Calculations with SevenNet-l3i5 in SevenNet were used to find the pressure at which the lattice parameter c of Cu2P2O7 (C2/m) is 4.6836 Å, within 0.0100 Å. There are no runs outside 0, 3, 6 and 12 GPa, so intermediate settings cannot be checked.

Starting at 3 GPa gives 4.5815 Å. The last value is too low, and pressure usually shortens the lattice parameters. The next setting is therefore 0 GPa, with a result of 4.6792 Å. The target was 4.6836 Å, and this result is within the tolerance, which ends the search.